### Looking through crystals of space group P4/mmm that contain molybdenum for a given maximum zone-centre phonon frequency without LO shift

Here we search among 11 crystals of space group P4/mmm that contain molybdenum for one with a maximum zone-centre phonon frequency without LO shift of 272.3 cm⁻¹, within 20.0 cm⁻¹. Each candidate is calculated in turn with LDA in VASP 6.6.1. Before starting, we gather the volumes per atom of the candidates from earlier calculations, as shown in the table below.

\begin{tabular}{lr}
\hline
candidate & volume per atom (Å³) \\
\hline
Ru2WMo & 14.2 \\
W3MoO12 & 13.6 \\
CoMo & 12.2 \\
Rh2WMo & 14.1 \\
VMoC2 & 9.4 \\
Ta3Mo & 16.7 \\
RuMo & 14.1 \\
CuMo & 13.1 \\
TaMoN2 & 10.1 \\
PtMo & 14.7 \\
Al5AgWMo & 14.9 \\
\hline
\end{tabular}

Among crystals of space group P4/mmm that contain molybdenum, a larger volume per atom has mostly gone together with a lower maximum zone-centre phonon frequency without LO shift in earlier results. This helps us decide which candidate to try.

1. Our first choice is VMoC2. Its maximum zone-centre phonon frequency without LO shift is 633.3 cm⁻¹.
2. The value is too high. CuMo has a larger volume per atom, namely 13.1 Å³, so it comes next, giving 263.4 cm⁻¹.

This crystal meets the target of 272.3 cm⁻¹ within the tolerance, which ends the search after two runs.